At which pressure does the lattice parameter a of CuIrMo2 (Pmm2) attain 2.6832 Å, within a tolerance of 0.0010 Å? This question is addressed by PBEsol calculations in Quantum ESPRESSO. Calculations could be carried out only at 0, 2, 4, 6 and 8 GPa.

An initial calculation at 0 GPa yields 2.7006 Å. The value obtained so far is too high. Since pressure usually shortens the lattice parameters, the next run used 2 GPa, which gave 2.6945 Å. A linear estimate from the last two runs gives about 5.7 GPa. The nearest setting that can be used is 6 GPa, yielding 2.6828 Å. The result agrees with the target of 2.6832 Å within the tolerance, which concludes the search.